Matching a set minimum direct gap within crystals that contain germanium

Which of the 14 crystals that contain germanium reaches a minimum direct gap of 1.98 eV, within 0.20 eV, follows from calculations with r2SCAN in VASP 6.6.1, run for one candidate at a time. Each candidate already has a calculated mean nearest-neighbour distance from earlier work, listed here:

```
candidate,mean nearest-neighbour distance (Å)
SiGe7 (Amm2),2.4304
CsGeIBr2 (P4/mmm),3.0515
Si3Ge4Sn (P-43m),2.4487
Zn4SiGeO8 (P3m1),1.8124
SiGeN2O (P2_1),1.6922
ZrGeC2 (R3m),2.0497
Ge4Sn3Te6Se (Cm),2.8411
SiGe (R3m),2.3901
Mg2GeO4 (I-42d),1.8292
ZrSi2Ge4SnO16 (Cm),1.8628
Mg2Ge3O8 (C2/m),1.8927
Ge4SnTe4Se (Cm),2.7698
Ge4TeSeS2 (C2/m),2.7240
HfGeSn2N4 (Cm),1.9841
```

The search relies on a trend from earlier results for crystals that contain germanium: where the mean nearest-neighbour distance is larger, the minimum direct gap is mostly smaller. The first candidate is SiGe7. Its minimum direct gap is 0.47 eV. Too low. A candidate with a smaller mean nearest-neighbour distance follows, namely HfGeSn2N4 at 1.9841 Å, and yields 1.85 eV. The crystal therefore fits the target, which ends the search.